The aim is to find the biaxial strain in the (001) plane at which Sc4Al3N7 (Immm) has a strain normal to the plane of −0.9 %, to within 0.1 %. Runs are made with PBEsol in VASP. The calculations are limited to -2.4, -1.2, +1.2 and +2.4 %, and no other settings are possible.

The first run, at −1.2 %, gives 0.5 %. The value so far is too high. Since a crystal that is stretched in a plane usually gets thinner across it, the next setting should lie on the side that corrects this, so the next run uses +1.2 %. It gives −0.5 %. The linear estimate from the last two runs is about +2.2 %. The nearest setting that can be used is +2.4 %. It gives −0.9 %. With this, the target −0.9 % is met within the tolerance. The search is complete.